**Finding a crystal with a wanted minimum direct gap among crystals with the rock-salt structure**

We are looking for a crystal among 12 crystals with the rock-salt structure whose minimum direct gap is 4.2 eV, to within 0.3 eV. Each candidate is calculated with GLLB-SC in GPAW, one after the other. The crystal structures were relaxed beforehand with PBEsol, a different method from the one used for these values.

For each candidate we already know the mean atomic mass, as shown below.

\begin{tabular}{lr}
\hline
candidate & mean atomic mass (u) \\
\hline
CaTe & 83.84 \\
RbBr & 82.69 \\
NaI & 74.95 \\
RbH & 43.24 \\
RbI & 106.18 \\
LiCl & 21.20 \\
TlCl & 119.91 \\
RbF & 52.23 \\
RbCl & 60.46 \\
LiF & 12.97 \\
SrS & 59.84 \\
NaBr & 51.45 \\
\hline
\end{tabular}

A useful guide comes from earlier results for crystals with the rock-salt structure: where the mean atomic mass is higher, the minimum direct gap is mostly smaller. A first run for RbCl yields 9.8 eV. That is too high, so the next candidate should have a higher mean atomic mass. We chose TlCl, whose mean atomic mass is 119.91 u, and it gives 4.1 eV. This crystal meets the target within the tolerance, so no further candidates were needed after two runs.